Of 12 crystals of space group Cm, I want the one whose minimum direct gap is 0.45 eV, within 0.10 eV. Calculations with r2SCAN+rVV10 in VASP are done for one candidate at a time. These calculations start from structures relaxed earlier with r2SCAN.

The candidates and their known mean atomic masses are:

| candidate | mean atomic mass (u) |
|---|---|
| ZrHfSi2O8 | 37.8 |
| CdCu2SiTe3Se | 91.2 |
| Lu2AlGaO6 | 54.3 |
| Ge2BiSbTe5 | 123.8 |
| Ga3SbN4 | 48.4 |
| Y3Sc3AlN7 | 37.6 |
| Hf2TiGeO8 | 50.5 |
| Ge2Bi2Te5 | 133.5 |
| SiGe | 50.4 |
| ZnHgSnTe3 | 127.9 |
| B6P5N | 19.5 |
| YSc2AlN4 | 32.7 |

Earlier results for crystals of space group Cm show that those with a higher mean atomic mass mostly have a smaller minimum direct gap. This guides the choice of the next candidate.

1. Hf2TiGeO8 is calculated first and gives 3.49 eV.
2. Since the value is too high, a higher mean atomic mass is needed. Ge2Bi2Te5 has 133.5 u and gives 0.44 eV.

This is the crystal that was looked for, so the search ends here.